# The transverse strain of AlFeCo2 (Heusler) as a function of strain along [111] under uniaxial stress: search for the target value

At which strain along [111] under uniaxial stress does the transverse strain of AlFeCo2 (Heusler) come to −0.152 %, within 0.030 %? This is answered by r2SCAN calculations carried out in the unnamed plane-wave code. Only -1.5, -0.75, +0.75 and +1.5 % are supported as settings for new runs.

A first run is made at −1.5 %, giving 0.283 %.

It is known that a crystal that is stretched in one direction usually shrinks across it. With the current value too high, −0.75 % was therefore chosen next, and 0.142 % was obtained.

A linear estimate from the last two runs puts the target near +0.81 %. At +0.75 %, the closest setting available, −0.143 % is obtained.

Since the target is reached within the tolerance, the search is complete.